**Entropy at 298 K of Mo (bcc) versus pressure: search for a target value**

The entropy at 298 K of Mo (bcc) should reach 28.7 J/(K·mol of atoms), within 0.1 J/(K·mol of atoms). The pressure needed for this is found by PET-OMAD-S calculations in UPET. Only the settings 0, 2.5, 5 and 7.5 GPa are accessible to the calculations.

We start at 0 GPa and obtain 29.0 J/(K·mol of atoms). With the value of the first run too high at the extreme setting, the search can proceed in one direction only. It continues with 5 GPa, giving 28.3 J/(K·mol of atoms). The last two runs, joined by a straight line, point to about 2.1 GPa. The nearest setting, 2.5 GPa, gives 28.6 J/(K·mol of atoms). The result is within tolerance, which ends the search after three runs.